The question is at which biaxial strain in the (001) plane the strain normal to the plane of Ta2Co3IrRu2 (C2/m) reaches 0.370 %, within 0.080 %. I answer it with PET-MAD-S 1.6 calculations in UPET 0.3.1. The protocol allows runs at -1.5, -0.75, +0.75 and +1.5 % and at no other settings.

I start at -1.5 %. The result is 0.773 %. The last run left the value too high. Given that a crystal that is stretched in a plane usually gets thinner across it, the next setting should be +0.75 %. With it I get -0.364 %. From a straight line through the last two results, I expect the target near -0.70 %. At -0.75 %, the nearest setting I can use, the result is 0.376 %. That meets the target of 0.370 % within the tolerance, and the search ends after three runs.

All runs described so far are summarized below in the order in which I carried them out.

| strain (%) | normal strain (%) |
|---|---|
| -1.5 | 0.773 |
| 0.75 | -0.364 |
| -0.75 | 0.376 |